# Searching among crystals that contain selenium for a given minimum direct gap

Calculations with PBE+D3(BJ) in VASP 6.6.1 are used to search 14 crystals that contain selenium for one whose minimum direct gap comes to 2.696 eV, allowing a deviation of 0.100 eV, with one candidate calculated at a time. Structural relaxation had been performed earlier with PBEsol, and the resulting crystal structures were used as they were. Already known for each candidate is the mean atomic mass, which the following table lists.

\begin{tabular}{lrr}
\hline
candidate & structure & mean atomic mass (u) \\
\hline
Zn3BeSeS3 & P3m1 & 47.54 \\
Zn5Se4S & R3m & 67.48 \\
Ag3AsSe3 & R3c & 90.78 \\
RbSeCF3 & P2\_1/c & 38.91 \\
Zn3SeS2 & P3m1 & 56.54 \\
GaCuSe2 & I-42d & 72.80 \\
Mg7PbTe2Se6 & Amm2 & 69.15 \\
Cu2HgSiSe4 & I-4 & 83.96 \\
Sn2SeS3 & Imm2 & 68.76 \\
CdSe & zinc blende & 95.69 \\
Ba2InSbSe5 & Cmc2\_1 & 100.68 \\
Zn4TeSeS2 & P3m1 & 66.53 \\
Cd3HgSe2S2 & Pmm2 & 94.99 \\
NaLiAl2Se4 & C222\_1 & 49.97 \\
\hline
\end{tabular}

The choice of candidates is guided by earlier results for crystals that contain selenium, in which the minimum direct gap is mostly smaller where the mean atomic mass is higher. The first crystal calculated is Ba2InSbSe5, which gives 1.253 eV. Since this is too low, a crystal with a lower mean atomic mass is taken next: GaCuSe2, with a mean atomic mass of 72.80 u, which gives 0.159 eV. This result for GaCuSe2 departs from the expected trend and moves away from the target, a sign that other factors besides the mean atomic mass play a part. The search is therefore continued. Because the value is below the target, RbSeCF3 is tried next, since its mean atomic mass of 38.91 u is lower. It returns 3.739 eV. Drawing a straight line through the two most recent results places the target near a mean atomic mass of 48.78 u, so NaLiAl2Se4, the closest of those left at 49.97 u, is calculated next and yields 2.633 eV. With this result, the crystal in question is identified as the one that was sought, after four runs in total.